Target: a band gap of 0.80 eV, within 0.10 eV, for one of 13 films that contain tin. Calculations are done one at a time with PBEsol in VASP. Listed here: mean nearest-neighbour distance for every candidate, taken from earlier calculations.

| candidate | crystal structure | film | mean nearest-neighbour distance (Å) |
|---|---|---|---|
| PtSnS(001) | P2_13 | 12.2 Å | 2.44 |
| Mg2SiSnO6(100) | – | 10 Å, Sn at the surface | 1.86 |
| Cs2SnI4Br2(110) | Imm2 | 6.6 Å | 2.97 |
| SnBi(100) | I-4m2 | 12.4 Å | 3.10 |
| SnO2(001) | rutile | 6.4 Å | 1.99 |
| SnS2(110) | I-42d | 12.2 Å | 2.36 |
| CdSnBiSb(11-20) | R3m | 4.7 Å | 2.77 |
| Hf3SnO8(001) | Immm | 6.8 Å | 1.98 |
| Sn2PbTe2Se(11-20) | P3m1 | 8.8 Å | 2.89 |
| AuSn(110) | CsCl type | 14.8 Å | 2.95 |
| Sn4As3(10-11) | R-3m | 10.6 Å | 2.75 |
| GeSnO4(100) | Pmn2_1 | 4.6 Å | 1.82 |
| Sr2HfSnO6(100) | I4/m | 11.4 Å | 2.11 |

For films that contain tin, earlier results link a larger mean nearest-neighbour distance with a smaller band gap in most cases. Candidates are picked with this in mind.

First candidate: AuSn(110), with a band gap of 0.00 eV. The result lies below the target. The next candidate therefore has a smaller mean nearest-neighbour distance: Sn4As3(10-11), at 2.75 Å, which gives 0.00 eV. The result is below target. Next comes PtSnS(001), whose mean nearest-neighbour distance is smaller at 2.44 Å, and it gives 0.00 eV. To bring the value up, SnO2(001) is chosen (mean nearest-neighbour distance 1.99 Å, smaller). Result: 0.83 eV. Match found. The search ends with this crystal.